Searching crystals that contain aluminium for a target Young's modulus

Among 15 crystals that contain aluminium, we seek one whose Young's modulus is 336.02 GPa, to within 10.00 GPa. Runs in UPET with PET-OMat-S+D3(BJ) give the Young's modulus candidate by candidate. Each candidate already has a calculated formation energy. The values are these:

\begin{tabular}{lr}
\hline
candidate & formation energy (eV/atom) \\
\hline
AlN (zinc blende) & -1.54 \\
ZnAlCuSe3 (Cm) & -0.59 \\
ScAl5N6 (C2/m) & -1.50 \\
Al6Ga2Te2Se3S3 (P3m1) & -0.58 \\
Al2In2Se3S (P3m1) & -0.59 \\
Al2AsP (Cm) & -0.49 \\
Sc5AlGaN7 (Cm) & -1.70 \\
Al3In5Sb4As2P2 (Cm) & -0.12 \\
Al4AsP3 (P-43m) & -0.53 \\
AlGaB2N4 (Cm) & -0.87 \\
Al8Te4Se3S (P3m1) & -0.46 \\
AlGaSbAs (R3m) & -0.20 \\
AlGa2As2P (Imm2) & -0.37 \\
Al3Ga2InP6 (Cm) & -0.45 \\
Sc2AlInN4 (P4/mmm) & -1.26 \\
\hline
\end{tabular}

In crystals that contain aluminium, a higher formation energy usually comes with a lower Young's modulus, according to earlier results. The search relies on this.

The candidate Al3Ga2InP6 goes first and gives 112.43 GPa. The result stays under the target. The next candidate, Sc2AlInN4, has a lower formation energy (−1.26 eV/atom) and gives 329.75 GPa. The result matches the target of 336.02 GPa within the tolerance. This is the crystal the search looks for.